Which strain along [001] under uniaxial stress gives Zn3BeTe4 (Cm) the wanted band gap

I looked for the strain along [001] under uniaxial stress that brings the band gap of Zn3BeTe4 (Cm) to 1.52 eV, within 0.01 eV, using PBEsol+D3 in SIESTA 5.4.2 and trying one setting after another. I should add that the structures used here had already been relaxed with PBE. Runs are possible only at 0, +1, +2 and +3 %, so that is the set of settings to choose from.

The first run, at 0 %, gave 1.66 eV. Because the run at the end of the range already gave too high a value, the remaining candidates all lay on one side of it. Of those, +1 % was next, and it gave 1.61 eV.

From a linear estimate based on the last two runs, the target should lie near +2.8 %, so I went to the nearest available setting, +3 %, and got 1.50 eV. The results at +1 % and +3 % lie on either side of the target, so I ran +2 %, which sits between them. It came out at 1.56 eV. No setting reached the target in the end. +2 % and +3 % are neighbours among the available settings, and 1.52 eV lies between their results, yet neither result falls within the tolerance. The closer of the two is +3 %, with 1.50 eV, and a straight line between them reaches the target at about +2.7 %.